This exercise looks for an elastic constant C11 of 203 GPa, within 3 GPa, among 8 crystals of space group P-42m. Candidates are run one after the other with SevenNet-l3i5 in SevenNet. The following table gives the volume per atom of the candidates, taken from earlier calculations.

```
candidate   volume per atom (Å³)
Zr2HfGeSe8                23.957
Si6SnC                    19.037
Zr2HfGeS8                 20.532
ZrHf2TiS8                 20.277
HfNb3O8                   11.125
Ga2InSbN4                 14.184
ScAl2GaN4                 11.889
ScAlGa2N4                 12.208
```

The search is guided by earlier results for crystals of space group P-42m: where the volume per atom is larger, the elastic constant C11 is mostly lower.

For Zr2HfGeS8, the first candidate, the calculation gives 139 GPa. The result falls short of the target. We pick a crystal with a smaller volume per atom, Ga2InSbN4 at 14.184 Å³, and obtain 190 GPa. Drawing a straight line through the last two results gives a volume per atom of about 12.566 Å³ for the target. Next, then, is ScAlGa2N4 (12.208 Å³), with 214 GPa. The earlier results narrow the wanted volume per atom to the range from 12.208 Å³ to 14.184 Å³. None of the candidates not yet computed lies inside it, so the search stops here. The result closest to 203 GPa was that of ScAlGa2N4, 214 GPa.